# Target volume per atom for Te (P3_121): search over uniaxial strain along x

At which uniaxial strain along x does the volume per atom of Te (P3_121) come to 34.68 Å³, within 0.08 Å³? Calculations with r2SCAN in the unnamed plane-wave code are used to answer this. Runs can be performed at -5.39, -4.81, -0.35, 0, +1.08 and +4.48 %, and at no other setting.

The first run, at 0 %, gives 36.44 Å³.

It is known that stretching a crystal usually gives it more volume. As the value was too high, the search moved to -0.35 %, and the result was 36.31 Å³.

From a straight line through the two latest runs, the target lies at about -4.74 %. The nearest setting available is -4.81 %. It gives 34.68 Å³.

This is within the tolerance, and the search was stopped after three runs.